For AlGa2InO6 (R3), the strain along [0001] under uniaxial stress is sought at which the transverse strain comes to -0.225 % within 0.040 %. The runs use PBE in SIESTA. Calculations are available only at the following settings: -2, -1, +1 and +2 %.

A first run is made at +2 %. It gives -0.384 %. The value so far is too low. Since a crystal that is stretched in one direction usually shrinks across it, the next run uses -1 %, which gives 0.195 %. A straight line through the last two runs reaches the target at about +1.2 %. The nearest available setting, +1 %, gives -0.203 %. The target of -0.225 % is thus met within the tolerance, and the search stops here.